## Finding the biaxial strain in the (001) plane that gives ZrO2 (P2_1/c) a chosen volume per atom

Our question concerns ZrO2 (P2_1/c): which biaxial strain in the (001) plane yields a volume per atom of 11.808 Å³ within 0.030 Å³? We proceed by running rigid-ion Morse calculations in LAMMPS. Calculations are available only at -3, -1.5, 0, +1.5 and +3 %, so the answer has to be one of these settings.

A first calculation at +1.5 % yields 11.995 Å³.

With the value too high, the relevant fact is that stretching a crystal usually gives it more volume. Accordingly the next run uses 0 %, giving 11.799 Å³.

Since this is within the tolerance of the target value, the search is complete after two runs.